## Selecting from crystals of space group P3m1 that contain phosphorus by minimum direct gap

For 9 crystals of space group P3m1 that contain phosphorus, r2SCAN calculations in VASP 6.6.1 determine the minimum direct gap one crystal at a time until one matches 2.52 eV within 0.05 eV. The crystal structures come from an earlier relaxation with LDA. The following table gives the known mean atomic mass for all candidates.

| candidate | mean atomic mass (u) |
|---|---|
| Ga7InP8 | 53 |
| Al2AsP | 40 |
| Ga3AsP2 | 58 |
| In3AsP2 | 80 |
| Ga2AsP | 61 |
| B3SbAsP | 43 |
| GaAlP2 | 40 |
| GaInP2 | 62 |
| In2AsP | 84 |

Among crystals of space group P3m1 that contain phosphorus, a higher mean atomic mass mostly goes with a smaller minimum direct gap, according to earlier results. The search uses this to pick candidates.

For Ga3AsP2, the first candidate, the calculation yields 1.83 eV. To raise the value, the next candidate is Al2AsP, with a lower mean atomic mass of 40 u. It gives 2.52 eV. That matches the target of 2.52 eV within the tolerance, and the search ends after two runs.